**Selection of a crystal with a required ionisation energy from films that contain zinc**

The question addressed here is which of 13 films that contain zinc reaches an ionisation energy of 5.75 eV, with a tolerance of 0.05 eV. It is answered by calculating the ionisation energy with PBEsol in VASP 6.6.1, candidate by candidate. The band gap of each candidate is known from earlier calculations and is listed below.

| candidate | crystal structure | film | band gap (eV) |
|---|---|---|---|
| ZnCN2(110) | I-42d | 15.5 Å | 3.059 |
| ScZnInO4(11-20) | R3m | 8.5 Å | 1.871 |
| Zn6As3BrCl2(10-10) | P31m | 6.2 Å | 1.433 |
| Zn3Hg2Te5(100) | I-4m2 | 6.6 Å | 0.972 |
| MgZnCdTe3(10-10) | P6_3mc | 11.6 Å | 1.552 |
| MgZn2Hg2Te5(100) | I-4m2 | 4.5 Å | 1.477 |
| Zn2AsI(11-20) | P3m1 | 4.2 Å | 2.655 |
| Zn2CdHgS4(11-20) | P3m1 | 9.8 Å | 1.559 |
| Ta2ZnO6(001) | P4_2/mnm | 9.2 Å | 2.833 |
| MgZn2CdS4(010) | Cm | 3.9 Å | 2.977 |
| Zn5TeS4(100) | I-4m2 | 5.9 Å | 1.283 |
| MgZn3SeS3(010) | Cm | 9.7 Å | 2.521 |
| Mg2ZnHg2Te5(010) | Cm | 6.8 Å | 1.450 |

The search is guided by earlier results for films that contain zinc: in these, a larger band gap is mostly accompanied by a higher ionisation energy.

The initial calculation, for ZnCN2(110), returns 6.15 eV. That is too high, so the next candidate has a smaller band gap: Zn2AsI(11-20), at 2.655 eV. It gives 5.73 eV. This crystal therefore meets the target of 5.75 eV within the tolerance and is the one sought.